At which pressure does the volume per atom of CdSe (wurtzite) come to 28.79 Å³, within 0.20 Å³? Calculations with PET-OMat-S in UPET 0.3.1 answer the question. The data set contains runs at 0, 2, 4, 6 and 8 GPa only.

The first run, at 0 GPa, gives 29.90 Å³. Because the value is too high and pressure lowers the volume per atom, the search chooses 4 GPa next. That run returns 27.74 Å³. Drawing a straight line through the last two results, we expect the target at about 2.1 GPa. The run at 2 GPa, the nearest option, yields 28.72 Å³. The search stops at 2 GPa, where the value of 28.72 Å³ meets the target of 28.79 Å³.